The question is which strain along [11-20] under uniaxial stress gives AlGa2InSb4 (R3m) a density of 5.295 g/cm³, to within 0.004 g/cm³, and it is answered by PBEsol calculations in VASP. Here the available settings are -3, -2, -1 and 0 %, and results exist for no others.

We begin at 0 % and obtain 5.272 g/cm³. We know that stretching a crystal usually lowers its density. With the value so far too low, this tells us to continue with -1 %, and that run yields 5.297 g/cm³. The result agrees with 5.295 g/cm³ to within the tolerance, and no further runs are needed. An interpolation between the runs puts exactly 5.295 g/cm³ at roughly -0.92 %.